## Selecting from point defects in crystals that contain tellurium by change in volume per atom

Task: among 14 point defects in crystals that contain tellurium, identify one whose change in volume per atom is 0.79 % to within 0.08 %. The change in volume per atom is obtained with SevenNet-l3i5+D3(BJ) calculations in SevenNet 0.13.0, one crystal at a time.

The candidates and their distances to the site's neighbours, as found in earlier calculations, are given in the table.

| candidate | crystal structure | defect | mean distance to neighbours (Å) |
|---|---|---|---|
| GaInTe2 | P3m1 | 5.56% Br | 2.889 |
| W3MoTe2Se6 | P3m1 | As-doped, cell of 36 atoms | 2.543 |
| MoTeSe | P6_3mc | Sb-doped, +1% biaxial strain in the (0001) plane, cell of 24 atoms | 2.695 |
| ZnTe | zinc blende | 3.7% Cd | 2.788 |
| W2Mo2Te3S5 | P3m1 | As-doped, cell of 36 atoms | 2.576 |
| ZnCdTeSe | Pmm2 | 12.5% Bi | 2.791 |
| Cd2TeSe | P3m1 | P-doped, cell of 36 atoms | 2.506 |
| ZnCd2Te3 | P3m1 | Ga-doped, cell of 24 atoms | 2.718 |
| BiSb3Te3Se3 | R3m | Cl-doped, cell of 30 atoms | 3.086 |
| Ga2CuAgTe2Se2 | C2 | Sb-doped, cell of 40 atoms | 2.587 |
| Zn3Hg3Te5S | P3m1 | 16.7% Cu | 2.583 |
| Mo2TeSe3 | P-3m1 | Sb-doped, cell of 36 atoms | 2.739 |
| Sb2TeSe2 | R-3m | Pb-doped, cell of 35 atoms | 3.093 |
| W4Te3Se5 | P3m1 | As-doped, cell of 36 atoms | 2.560 |

Earlier results suggest that, for point defects in crystals that contain tellurium, a larger distance to the site's neighbours usually comes with a larger change in volume per atom, so we choose accordingly.

The first candidate is ZnCdTeSe with 12.5% Bi. Its change in volume per atom comes out at 1.97 %. The result is too high, so a crystal with a smaller distance to the site's neighbours comes next: As-doped W4Te3Se5, with a distance to the site's neighbours of 2.560 Å. It gives -0.93 %. From the last two results, a straight line places the target at about 2.697 Å in distance to the site's neighbours. We take Sb-doped MoTeSe (2.695 Å) and obtain 0.59 %. Linearly, the target corresponds to a distance to the site's neighbours of about 2.713 Å. Among the remaining crystals, Ga-doped ZnCd2Te3, with 2.718 Å, is nearest. It gives 0.35 %. Contrary to the rule of thumb, Ga-doped ZnCd2Te3 took the result further from the target. The distance to the site's neighbours alone does not decide the matter, and we go on. Since the value falls short of the target, we choose a larger distance to the site's neighbours: ZnTe with 3.7% Cd (2.788 Å), which gives 0.76 %. This is the crystal we were looking for, so the search ends here.